Target density of Cd4TeS3 (P3m1): scan over biaxial strain in the (0001) plane

Calculations with vdW-DF-C09 in SIESTA were run for Cd4TeS3 (P3m1) to find the biaxial strain in the (0001) plane giving a density of 5.26 g/cm³, within 0.01 g/cm³. Runs were limited to -3.6, -2.4, -1.2 and 0 %, and the answer was sought among these settings only.

The first run, at 0 %, gave 5.13 g/cm³. The result was too low, and it is known that stretching a crystal usually lowers its density. The search therefore moved to −2.4 %, which gave 5.26 g/cm³. With this result inside the tolerance, the search was complete after two runs.